The task is to find the strain along [100] under uniaxial stress at which GaInO3 (Cmc2_1) has a minimum direct gap of 2.35 eV, to within 0.01 eV. Each run uses r2SCAN+D3(BJ) in the unnamed plane-wave code. Runs can only be done at -1.5, -0.75, 0, +0.75 and +1.5 %. Nothing in between is available.

A first run at 0 % gives a value of 2.32 eV.

Too low so far, and one run alone gives no direction. At -1.5 %, the second run yields 2.38 eV.

The linear estimate from the last two runs puts the target near -0.75 %. We run at -0.75 %, the closest setting, and obtain 2.35 eV.

This meets the tolerance, which ends the search after three runs.